For Al2GaAs3 (P3m1) we are looking for the biaxial strain in the (0001) plane that gives a mean nearest-neighbour distance of 2.4267 Å, with a tolerance of 0.0020 Å. The calculations use PET-MAD-S 1.6+D3(BJ) in UPET 0.3.1. Keep in mind that runs are possible only at -2.4, -1.2, 0, +1.2 and +2.4 %, and at no other setting.

We begin at 0 %, which gives 2.4434 Å. The value so far is too high. We know that stretching a crystal usually moves its atoms apart, so the next setting should be on the side this points to. That is -2.4 %, and it gives 2.4098 Å. A straight line through the two most recent points crosses the target at about -1.2 %. Running at the nearest setting, -1.2 %, gives 2.4273 Å. We can stop here. The run at -1.2 % gives 2.4273 Å, close enough to 2.4267 Å, and the search took three runs.

The table below lists every run from this section, in the order we ran them.

| strain (%) | mean nearest-neighbour distance (Å) |
|---|---|
| 0 | 2.4434 |
| -2.4 | 2.4098 |
| -1.2 | 2.4273 |